### Locating a required work function among films with (010) faces that contain germanium

From a set of 13 films with (010) faces that contain germanium, a crystal with a work function of 4.348 eV, within 0.040 eV, is to be found. For this, PBE calculations in GPAW 26.7.0 are carried out on one candidate after another.

For each candidate, the mean nearest-neighbour distance has already been calculated. The values are as follows.

```
candidate,crystal structure,film,mean nearest-neighbour distance (Å)
PtIrSiGe(010),P2_1/m,7.3 Å,2.398
TiNbGe2(010),Cmmm,4.8 Å,2.635
ZnGa4PtGe4(010),–,"12 Å, Ge at the surface",2.619
PdGe(010),Pnma,3.6 Å,2.539
NiPtGe2(010),Pmc2_1,18.2 Å,2.420
Zr2SiGe(010),P2_1/m,3.9 Å,2.630
SiGeC(010),C2/m,6.9 Å,1.786
PdRuGe2(010),Pmn2_1,17.4 Å,2.501
W2Si3Ge(010),Amm2,6.9 Å,2.546
W3Si5Ge(010),Fmm2,13.8 Å,2.558
NiPtSiGe(010),P2_1/m,5.4 Å,2.327
Ba2Ge(010),Pnma,8.2 Å,3.241
PtGe(010),Pnma,5.6 Å,2.491
```

Earlier results for films with (010) faces that contain germanium show that those with a larger mean nearest-neighbour distance mostly have a smaller work function. This guides the choice of candidates. The first candidate is Ba2Ge(010), with a calculated work function of 2.224 eV. To bring the result up, a candidate with a smaller mean nearest-neighbour distance is needed. The next calculation is for PtIrSiGe(010), with a mean nearest-neighbour distance of 2.398 Å, and gives 4.749 eV. A linear estimate through the last two points indicates a mean nearest-neighbour distance of about 2.532 Å for the target. The remaining candidate nearest to this is PdGe(010), at 2.539 Å, which gives 4.738 eV. This is above the target, so a crystal with a larger mean nearest-neighbour distance is taken next. The choice is TiNbGe2(010), whose mean nearest-neighbour distance is 2.635 Å, and it gives 3.777 eV. The straight line defined by the two most recent results reaches the target at a mean nearest-neighbour distance near 2.578 Å. Accordingly, W3Si5Ge(010) is calculated next, its mean nearest-neighbour distance of 2.558 Å being the closest among those left. The result is 4.357 eV. After five runs, W3Si5Ge(010) is found to meet the target, with 4.357 eV.